Searching among crystals that contain nitrogen for a given minimum direct gap

The problem is to find which of 12 crystals that contain nitrogen has a minimum direct gap of 1.582 eV, within 0.100 eV. The minimum direct gap is calculated with rev-vdW-DF2 in VASP 6.6.1, for one candidate at a time. The crystal structures used here had previously been relaxed with PBEsol. The mean atomic mass of each candidate is already known and is listed below.

\begin{tabular}{lrr}
\hline
candidate & structure & mean atomic mass (u) \\
\hline
HfGe5N8 & Pm & 46.69 \\
LiSiNO & Pca2\_1 & 16.26 \\
ScAlInN3 & P3m1 & 38.13 \\
Ge2SnN4 & R3m & 45.71 \\
Y2ScGaN4 & Cm & 43.56 \\
ScGaN2 & P-6m2 & 35.67 \\
HfSiGeN4 & Cm & 47.89 \\
ScIn5N6 & Cm & 58.59 \\
ZrSiN2O & Cc & 32.66 \\
Ge5SnN8 & Pm & 42.42 \\
Sc2InN3 & P-3m1 & 41.13 \\
Si3Ge3N8 & P-6 & 29.59 \\
\hline
\end{tabular}

Among crystals that contain nitrogen, a higher mean atomic mass has mostly gone together with a smaller minimum direct gap in earlier results. We use this tendency to choose among the candidates.

The search starts at ScIn5N6, whose calculated minimum direct gap is 0.469 eV. The value lies below the target, which points to a crystal with a lower mean atomic mass. For HfSiGeN4, with 47.89 u, the result is 0.474 eV. This is too low, so a crystal with a lower mean atomic mass is taken next: Sc2InN3, with a mean atomic mass of 41.13 u. It gives 2.111 eV. A linear estimate from the last two results places the target near a mean atomic mass of 43.31 u. The closest remaining candidate is Y2ScGaN4, with 43.56 u. It yields 1.309 eV. As the result is too low, we proceed to Ge5SnN8, whose mean atomic mass of 42.42 u is lower. The calculation gives 1.496 eV. This meets the requirement, and the search is complete after five runs.